# Screening films that contain aluminium for a target electron affinity

One candidate at a time, the electron affinity of 12 films that contain aluminium is calculated with PBE in VASP until one comes to 4.95 eV within 0.10 eV.

The table sets out the mean nearest-neighbour distance of every candidate, as known from earlier calculations.

| candidate | crystal structure | film | mean nearest-neighbour distance (Å) |
|---|---|---|---|
| Al3AsP2(010) | Imm2 | 11.8 Å | 2.3750 |
| Y2ScAlN4(11-20) | R-3m | 6.6 Å | 2.0420 |
| Al2PN(11-20) | R3m | 6.9 Å | 1.9791 |
| Al3GaAs3P(11-20) | R3m | 8.0 Å | 2.4198 |
| Al2Ga3As4P(11-20) | R3m | 4.0 Å | 2.3914 |
| AlN(001) | rock salt | 8.1 Å | 2.0215 |
| Al4SbAs3(010) | Cm | 6.2 Å | 2.4945 |
| Al2AsP(11-20) | R3m | 17.9 Å | 2.3937 |
| AlGa2P3(11-20) | P3m1 | 5.8 Å | 2.3578 |
| Al4GaSbAs4(11-20) | R3m | 8.3 Å | 2.4862 |
| Al3GaSb2P2(11-20) | R3m | 8.3 Å | 2.4769 |
| Al3Ga2Sb5(010) | Cm | 6.6 Å | 2.6894 |

In films that contain aluminium, as earlier results show, a larger electron affinity mostly accompanies a larger mean nearest-neighbour distance. The search uses this as a guide. The first candidate is Al3GaSb2P2(11-20), with an electron affinity of 4.13 eV. Too low, so the search moves to a larger mean nearest-neighbour distance and takes Al4SbAs3(010), with 2.4945 Å. The result is 4.99 eV. The result is close enough to the target, and the search among crystals stops here.